This section finds the biaxial strain in the (0001) plane giving MgZnO2 (R3m) a density of 4.290 g/cm³, within 0.010 g/cm³, using LDA calculations in CP2K 2026.2. The data set contains runs at -2, -1, 0, +1 and +2 % and at no other settings.

A first calculation at −1 % gives 4.396 g/cm³. The current value is too high. Since stretching a crystal usually lowers its density, the next setting is +1 %, which gives 4.290 g/cm³. The result matches 4.290 g/cm³ within the tolerance. The search ends after two runs.